Dependence of the density of Ba2SnPbO6 (Fm-3m) on biaxial strain in the (110) plane

The biaxial strain in the (110) plane required for Ba2SnPbO6 (Fm-3m) to have a density of 7.98 g/cm³, within a tolerance of 0.02 g/cm³, is found through a series of PBEsol calculations in GPAW 26.7.0. Runs can be carried out at -1.6, -0.8, 0, +0.8 and +1.6 %, and at no other setting.

At 0 %, the initial run gives 7.81 g/cm³. It is known that stretching a crystal usually lowers its density. As the result so far is too low, the search moves to -0.8 %, where the value is 7.89 g/cm³.

The last two runs, joined by a straight line, point to roughly -1.70 %. At -1.6 %, the closest setting that can be used, the result is 7.97 g/cm³. The result therefore matches the target of 7.98 g/cm³ within the tolerance, and no further runs are needed.